This search looks for the share of O replaced by S that gives MgO (rock salt) a density of 2.62 g/cm³, with a tolerance of 0.04 g/cm³. All runs use PBE in Quantum ESPRESSO. The available settings are limited to 0, 25, 50 and 100 %.

A first calculation at 25 % yields 3.07 g/cm³.

With the result too high and only one run so far, a second is made at 100 %: 2.62 g/cm³. This is within the tolerance. The search ends after two runs.